Target: an effective electron mass of 0.541 mₑ for Si3SnO8 (C2), within 0.007 mₑ. Setting to vary: pressure. Each value is calculated with PBEsol in VASP. The available settings are 0, 3, 6 and 9 GPa. No other values can be run.

The first run is at 6 GPa. It gives 0.555 mₑ. Too high. With one point the direction is unclear. A second run at 3 GPa gives 0.612 mₑ. That step went the wrong way. A run on the other side, at 9 GPa, gives 0.520 mₑ. The search ends without a match. The target of 0.541 mₑ falls between the results for 6 GPa and 9 GPa. These are neighbouring settings, but both miss the tolerance. We report 6 GPa, which gives 0.555 mₑ. Linear interpolation puts the target near 7.2 GPa.